The task is to pick, from 15 crystals that contain titanium, one with a bulk modulus of 104 GPa, allowing 6 GPa either way. The bulk modulus of each candidate is calculated with rigid-ion Morse in LAMMPS, one at a time. The table below lists the volume per atom for each candidate, taken from earlier calculations.

```
candidate      structure  volume per atom (Å³)
Mg2Zr3TiO10           Cm                 13.29
TiMnZnO4            Imma                 11.30
TiZn2SnO6           C2/m                 12.09
TiSi2GeO8           Immm                  9.12
SrSc2TiO6           Imm2                 12.53
TiZn4SiO8          F-43m                  9.98
Ca2TiSnO6             R3                 12.86
BaSrTiO4            I4mm                 14.61
TiO2            I4_1/amd                 11.41
TiSi2Ge4SnO16       Pmm2                  9.58
Mg4TiSiO8           P3m1                 11.31
Mg2ZrTiO6         P4/mmm                 12.67
Sr3ZrTi2O9         P-3m1                 12.80
MgTiO3               R-3                 10.57
Ti2GeSnO8           Immm                 10.58
```

Our choice was guided by earlier results for crystals that contain titanium, which show that those with a larger volume per atom mostly have a lower bulk modulus.

We start with Mg2ZrTiO6. Its bulk modulus is 176 GPa.

That is too high. The next candidate should have a larger volume per atom, so we choose BaSrTiO4, with 14.61 Å³, and obtain 107 GPa.

So this is the crystal that was sought, and the search ends at this point.